Mean nearest-neighbour distance of Nb4InC3 (P6_3/mmc) as a function of strain along [0001] under uniaxial stress

The aim is to find the strain along [0001] under uniaxial stress at which the mean nearest-neighbour distance of Nb4InC3 (P6_3/mmc) reaches 2.318 Å, within 0.001 Å. This is determined by calculations with SevenNet-l3i5 in SevenNet. Runs are restricted to the settings -1.6, -0.8, 0, +0.8 and +1.6 %.

The first run, at 0 %, gives 2.312 Å. At this stage the result was too low. It is known that stretching a crystal usually moves its atoms apart. Accordingly, the search moved to +0.8 %, where the calculated value was 2.315 Å. Drawing a straight line through the two latest results gives about +1.60 % for the target. The run is made at +1.6 %, the nearest available setting, and yields 2.318 Å. As this is within the tolerance of the target value, no further runs were made. The search required three runs.

The runs described above are listed in the following table in the order in which they were carried out.

\begin{tabular}{lr}
\hline
strain (\%) & mean nearest-neighbour distance (Å) \\
\hline
0 & 2.312 \\
0.8 & 2.315 \\
1.6 & 2.318 \\
\hline
\end{tabular}